# Using pressure to adjust the volume per atom of Nb (bcc)

The goal is a volume per atom of 16.90 Å³ for Nb (bcc), with a tolerance of 0.06 Å³. We vary the pressure and calculate each case with ADP in LAMMPS. The choice is restricted. Runs are possible at 0, 5, 10 and 15 GPa, and not at values in between.

A first calculation at 0 GPa gives 17.72 Å³. Here the result is too high. Since pressure lowers the volume per atom, we can tell where to look rather than guess. The next run uses 5 GPa, and it yields 17.25 Å³. Drawing a straight line through the last two results, we expect the target near 8.7 GPa. We run at 10 GPa, the closest setting available, and obtain 16.89 Å³. That value is near enough to the target, so we stop after three runs.